A transverse speed of sound of 2.2 km/s, within 0.1 km/s, is the target. The 12 candidates are crystals of space group I-4, and each is calculated individually with PBEsol in VASP 6.6.1.

The table below lists the mean nearest-neighbour distance for each candidate. The values come from earlier calculations.

```
candidate,mean nearest-neighbour distance (Å)
Si4PbC5,1.922
Ga4InSb5,2.667
Sr2WMoO8,1.916
BaSrMo2O8,1.920
HfSnS4,2.391
Al2HgTe4,2.663
LuYV2O8,1.825
Ga2HgS4,2.322
Li2AlGaTe4,2.651
ZnGa2Te4,2.635
GaInTe5,2.737
SiGeO4,1.649
```

Earlier results for crystals of space group I-4 point to a relation between mean nearest-neighbour distance and transverse speed of sound. A larger mean nearest-neighbour distance mostly comes with a lower transverse speed of sound. The search is guided by this relation.

Sr2WMoO8 is calculated first. The result is 2.4 km/s.

The result is above the target. The next candidate, Si4PbC5, has a larger mean nearest-neighbour distance of 1.922 Å and gives 5.3 km/s.

The result for Si4PbC5 runs against the expected trend. Thus the mean nearest-neighbour distance is not the only factor. Since the result lies above the target, a crystal with a larger mean nearest-neighbour distance is taken next: GaInTe5, at 2.737 Å, which gives 1.7 km/s.

A straight line through the last two points indicates a mean nearest-neighbour distance of about 2.624 Å, and ZnGa2Te4, whose mean nearest-neighbour distance of 2.635 Å is the nearest among the rest, returns 1.9 km/s.

Line through the last two results: mean nearest-neighbour distance ≈ 2.482 Å. Nearest candidate left is HfSnS4 at 2.391 Å. It gives 1.3 km/s.

With HfSnS4, the search moved away from the target despite the rule of thumb. The mean nearest-neighbour distance is only part of the picture. Being below the target, this calls for a candidate with a smaller mean nearest-neighbour distance. Ga2HgS4, at 2.322 Å, gives 2.1 km/s.

This crystal is therefore the one that was sought.